Crystals that contain vanadium: matching a target minimum direct gap

The task is to find which of 9 crystals that contain vanadium has a minimum direct gap of 1.524 eV, within 0.090 eV. The minimum direct gap is calculated for one candidate at a time, with PBE in VASP 6.6.1. The mean nearest-neighbour distance of every candidate is known from earlier calculations. It is listed below.

| candidate | structure | mean nearest-neighbour distance (Å) |
|---|---|---|
| TiVO3 | R-3 | 1.99 |
| VFeSb | half-Heusler | 2.51 |
| Li2NbVO6 | Amm2 | 1.83 |
| Hf2VAlO8 | I-4 | 1.84 |
| Li2NbVO6 | R3 | 1.85 |
| BiVO4 | I4_1/a | 1.86 |
| Y2VInO7 | Cm | 1.93 |
| VAlAg4O6 | F222 | 1.99 |
| VPb2SbO6 | Amm2 | 1.94 |

Among crystals that contain vanadium, a larger mean nearest-neighbour distance mostly goes with a smaller minimum direct gap. Earlier results show this. The choice of candidate follows from it.

Li2NbVO6 (R3) is calculated first. Its minimum direct gap is 2.704 eV.

The result is too high. Next comes TiVO3, with a larger mean nearest-neighbour distance of 1.99 Å. Its value is 0.497 eV.

The last two results suggest, on a straight line, a mean nearest-neighbour distance of about 1.92 Å. The nearest candidate still open is Y2VInO7 (1.93 Å). Its result is 3.007 eV.

That is too high. The next candidate has a larger mean nearest-neighbour distance. It is VPb2SbO6, with a mean nearest-neighbour distance of 1.94 Å. It gives 1.587 eV.

It matches the target of 1.524 eV. The search stops after four runs.